**Setting the strain along [010] under uniaxial stress to reach a target uniaxial stress in Pt2TeSeS2 (C2/m)**

Using rev-vdW-DF2 in VASP 6.6.1, we searched for the strain along [010] under uniaxial stress at which Pt2TeSeS2 (C2/m) has a uniaxial stress of 0.8 GPa, within 0.1 GPa. Only -1, -0.5, +0.5 and +1 % are available as settings for the runs.

Starting at −1 %, we obtain −1.1 GPa. The current result is too low. Because more stretching needs more tensile stress, the search moved to −0.5 %, which gave −0.6 GPa. The linear estimate is +0.90 %. The nearest setting we can use is +1 %. It gives 1.2 GPa. A straight line through the last two runs reaches the target at about +0.67 %. The nearest available setting is +0.5 %, which gives 0.6 GPa. No available setting reaches 0.8 GPa within the tolerance. The two neighbouring settings +0.5 % and +1 % give results on either side of it. Of these, +0.5 % is closer, with 0.6 GPa. Linear interpolation places the target at about +0.67 %.